### Picking a crystal by surface energy among films that contain cadmium

Which of 8 films that contain cadmium has a surface energy of 0.720 J/m², within 0.020 J/m²? The surface energy is calculated with MACE-MPA-0+D3(BJ) in MACE, one candidate at a time. From earlier calculations, the mean nearest-neighbour distance is already known for each candidate:

| candidate | crystal structure | film | mean nearest-neighbour distance (Å) |
|---|---|---|---|
| CdBiS2Br(100) | C2/m | 13.3 Å | 2.618 |
| Cd3Se2S(110) | Cmc2_1 | 8.5 Å | 2.564 |
| Cd4Te2SeS(010) | Cm | 8.8 Å | 2.623 |
| InCdAgSe3(010) | Cm | 10.7 Å | 2.590 |
| CdHgSeS(11-20) | P3m1 | 6.5 Å | 2.556 |
| Zn3Cd2Se2S3(11-20) | R3m | 4.0 Å | 2.345 |
| ZnCdTe2(010) | Cm | 4.4 Å | 2.650 |
| Mg3CdO4(010) | Cm | 8.4 Å | 1.974 |

For films that contain cadmium, the mean nearest-neighbour distance and the surface energy mostly move in opposite directions in earlier results, with a larger mean nearest-neighbour distance going with a lower surface energy. The choice below follows this. First, Cd3Se2S(110) is calculated, giving 0.427 J/m². That is too low, so the next candidate should have a smaller mean nearest-neighbour distance: Zn3Cd2Se2S3(11-20), with 2.345 Å. It gives 0.447 J/m². Too low. A smaller mean nearest-neighbour distance is needed, so Mg3CdO4(010) (1.974 Å) is next, giving 1.405 J/m². No untried candidate has a mean nearest-neighbour distance between 1.974 Å and 2.345 Å, which is where the results so far and the search rule place the wanted crystal. With that, the search is over after three runs. The nearest value came from Zn3Cd2Se2S3(11-20): 0.447 J/m².